This section searches 10 crystals of space group P3m1 for a minimum direct gap of 2.62 eV, with a tolerance of 0.20 eV. The minimum direct gap of each candidate is computed in turn with VASP at the HSE06 level. The geometries were taken from earlier relaxations with PBE.

Known values of mean atomic mass for each candidate are given in the table.

| candidate | mean atomic mass (u) |
|---|---|
| AlInSbAs | 84.62 |
| Zn2HgTe2S | 103.10 |
| Zn3HgO4 | 57.59 |
| HgCdTe2 | 142.05 |
| CuAgCl2 | 60.58 |
| Sc2Ga3InN6 | 41.50 |
| LaScO3 | 46.37 |
| YGaO3 | 41.33 |
| ZnCd2S3 | 64.40 |
| AlGaBN3 | 24.92 |

The choice was guided by earlier results for crystals of space group P3m1, in which a higher mean atomic mass mostly comes with a smaller minimum direct gap.

Starting with ZnCd2S3, the calculated minimum direct gap is 2.25 eV.

The value is under the target. Next is Zn3HgO4, whose mean atomic mass is lower, at 57.59 u. The result is 0.76 eV.

The value for Zn3HgO4 is further from the target than expected from its mean atomic mass, which shows that mean atomic mass is not all that counts. Since the value is too low, the next candidate should have a lower mean atomic mass. YGaO3 (41.33 u) is chosen and gives 2.66 eV.

Since the result agrees with 2.62 eV, this crystal is the one that was looked for.